Which of 13 crystals that contain sulfur has a maximum zone-centre phonon frequency without LO shift of 493.06 cm⁻¹, within 10.00 cm⁻¹? We calculate the maximum zone-centre phonon frequency without LO shift with PET-OMAD-S+D3(BJ) in UPET, one candidate at a time. Here are the values of mean nearest-neighbour distance for the candidates, known from earlier calculations.

| candidate | mean nearest-neighbour distance (Å) |
|---|---|
| MgZn2SeS2 (I-4m2) | 2.350 |
| WS2 (R3m) | 2.389 |
| Zn2Cd2TeS3 (P3m1) | 2.411 |
| Al4SeS3 (P3m1) | 2.333 |
| BiSbTe2S (R3m) | 2.924 |
| MgHfS3 (P4mm) | 2.417 |
| SiS2 (P6_222) | 2.131 |
| Zn6TeSe3S2 (P3m1) | 2.374 |
| YBi2SbS6 (Cm) | 2.650 |
| MoSeS (P-6m2) | 2.441 |
| W2TeS3 (Pmn2_1) | 2.440 |
| W2MoTeS5 (Cm) | 2.415 |
| Hf2SN2 (P-3m1) | 2.221 |

Earlier results show that, for crystals that contain sulfur, the maximum zone-centre phonon frequency without LO shift is mostly lower where the mean nearest-neighbour distance is larger. This is the rule we use to pick candidates.

First up is WS2. Its maximum zone-centre phonon frequency without LO shift is 431.35 cm⁻¹. The result is below the target. We therefore move to a smaller mean nearest-neighbour distance and try MgZn2SeS2 (2.350 Å), which gives 376.12 cm⁻¹. The result for MgZn2SeS2 moved away from the target, against the rule of thumb, so mean nearest-neighbour distance is not all that matters. The search goes on. We are too low, which points to a crystal with a smaller mean nearest-neighbour distance. With 2.131 Å, SiS2 fits, and it gives 593.58 cm⁻¹. A straight line through the last two results puts the target at a mean nearest-neighbour distance of about 2.232 Å. Of the candidates left, Hf2SN2 comes nearest (2.221 Å), and it gives 634.51 cm⁻¹. Hf2SN2 did not behave as the rule of thumb suggested: its result moved away from the target. So the mean nearest-neighbour distance is not the whole story, and we keep searching. We are too high, which points to a crystal with a larger mean nearest-neighbour distance. With 2.333 Å, Al4SeS3 fits, and it gives 491.70 cm⁻¹. This is the crystal that meets the target, found after five runs.